The aim is to identify which of 10 sheets that contain tellurium has a work function of 5.027 eV, within 0.030 eV. The work function is calculated for one candidate at a time with PBE+D3(BJ) in Quantum ESPRESSO 7.5. Values of mean nearest-neighbour distance from earlier calculations are given for all candidates in the following table.

| candidate | form | mean nearest-neighbour distance (Å) |
|---|---|---|
| In3Te4 | single layer | 2.935 |
| SnTe2 | turned 180°, Te over Sn | 2.972 |
| SiTe2 | 2 layers | 2.710 |
| Ge2P2Te | 3 layers | 2.429 |
| In2Te3 | single layer | 2.929 |
| LaTe3 | single layer | 3.172 |
| As2TeC2 | single layer | 2.088 |
| CuTe | 4 layers | 2.597 |
| B2TeS2 | turned 180°, S over S | 2.046 |
| InSbTe3 | single layer | 2.974 |

Among sheets that contain tellurium, a larger mean nearest-neighbour distance has mostly been found together with a larger work function in earlier results, and the search is guided accordingly.

As2TeC2 was calculated first and yielded 4.659 eV.

Being below the target, the result points to a larger mean nearest-neighbour distance. For Ge2P2Te (mean nearest-neighbour distance 2.429 Å), the calculation gave 5.042 eV.

This crystal reproduces 5.027 eV within the tolerance and is therefore the one that was looked for.